### Matching a required elastic constant C13 within a set of crystals that contain copper

Which of 12 crystals that contain copper has an elastic constant C13 of 81 GPa, within 4 GPa? This was determined by calculating the elastic constant C13 of one candidate at a time in MACE 0.3.16 with MACE-MPA-0. Earlier calculations provide volume per atom for all candidates, as summarised below.

```json
[
  {"candidate": "Cu4SnAs10", "structure": "R3m", "volume per atom (Å³)": 22.875},
  {"candidate": "Al4CuAg", "structure": "P4/mmm", "volume per atom (Å³)": 18.409},
  {"candidate": "LaCeCu2Sn2", "structure": "P-3m1", "volume per atom (Å³)": 24.394},
  {"candidate": "AlCoNiCu", "structure": "P4mm", "volume per atom (Å³)": 11.803},
  {"candidate": "LiCuRu2O6", "structure": "R32", "volume per atom (Å³)": 10.215},
  {"candidate": "HfTiAlCuO6", "structure": "R3", "volume per atom (Å³)": 10.582},
  {"candidate": "CuSnO3", "structure": "R3c", "volume per atom (Å³)": 11.524},
  {"candidate": "Al3NiCuRu", "structure": "P3m1", "volume per atom (Å³)": 12.943},
  {"candidate": "CuO", "structure": "P4_2/mmc", "volume per atom (Å³)": 11.189},
  {"candidate": "CoNi2Cu", "structure": "R3m", "volume per atom (Å³)": 11.159},
  {"candidate": "CoNiCu2", "structure": "R-3m", "volume per atom (Å³)": 11.363},
  {"candidate": "Ga3CuP2Se2", "structure": "P-4m2", "volume per atom (Å³)": 21.772}
]
```

The choice was guided by a trend seen in earlier results for crystals that contain copper: a larger volume per atom mostly comes with a lower elastic constant C13.

LaCeCu2Sn2 was calculated first and gives 46 GPa.

This is too low, so a crystal with a smaller volume per atom is taken next: Ga3CuP2Se2, with a volume per atom of 21.772 Å³. It gives 53 GPa.

A straight line through the last two results puts the target at a volume per atom of about 11.284 Å³. Of the remaining candidates, CoNiCu2 comes nearest (11.363 Å³), and it gives 81 GPa.

This crystal is thus the one that was sought, found after three runs.